We ask at which pressure the volume per atom of In2B4P3N3 (Amm2) reaches 13.7 Å³, within 0.1 Å³, and answer this with PBE+D3(BJ) calculations in VASP. Runs are available at 0, 2, 4, 6 and 8 GPa and at no other settings.

Beginning at 6 GPa, we find 13.2 Å³. The value so far is too low. Since pressure lowers the volume per atom, the next run moved to 2 GPa, which gave 14.4 Å³. Following a straight line through the two most recent runs, we expect the target around 4.3 GPa. At 4 GPa, the nearest available setting, we obtain 13.7 Å³. This meets the target of 13.7 Å³ within the tolerance, which concludes the search.